**Search over biaxial strain in the (001) plane for a target strain normal to the plane of Al3CoPtRu (P4mm)**

Calculations with PBEsol, performed in VASP, were used to establish at which biaxial strain in the (001) plane the strain normal to the plane of Al3CoPtRu (P4mm) came to 3.00 % within a tolerance of 0.20 %. The calculations were restricted to -3, -1.5, +1.5 and +3 %, and no other settings were available.

The first run, at +3 %, gave -2.01 %. The current value was too low, and because a crystal that is stretched in a plane usually gets thinner across it, the search turned to the side this implied. At +1.5 % the result was -1.08 %. The change was in the right direction but insufficient, so the setting was moved on to -3 %, which gave 2.88 %. The value was within the tolerance, so the search concluded after three runs.